Using VASP 6.6.1 with SCAN, we search for the biaxial strain in the (001) plane at which the effective hole mass of ZrHf3O8 (P1) equals 1.83 mₑ within 0.02 mₑ. The crystal structures had been relaxed with r2SCAN before these calculations were carried out. Calculations can only be run at the following settings: -1.5, -0.75, 0, +0.75 and +1.5 %.

A first run at -0.75 % yields 1.97 mₑ. The result is above the target. To find which way to go, we make a second run at 0 %, which gives 1.88 mₑ. A straight line through the last two runs reaches the target at about +0.42 %. The nearest available setting is +0.75 %, which gives 1.83 mₑ. This is within the tolerance, so the search stops here.

For reference, all of the runs are collected in the following table in the order they were made.

| strain (%) | hole mass (mₑ) |
|---|---|
| -0.75 | 1.97 |
| 0 | 1.88 |
| 0.75 | 1.83 |